The question here is at which biaxial strain in the (100) plane the in-plane stress of Al2GaP3 (I-4m2) reaches 1.8 GPa, within 0.4 GPa. Calculations with MACE-MPA-0 in MACE 0.3.16 are used to answer it. Calculations are available only at the following settings: -2, -1, +1 and +2 %.

The search opens with a run at −1 %, which gives −1.8 GPa.
With the result too low, we can rely on a simple physical fact: more stretching needs more tensile stress. The setting that this suggests next is +1 %, and it gives 1.7 GPa.
That is close enough to the target of 1.8 GPa, and the search stops.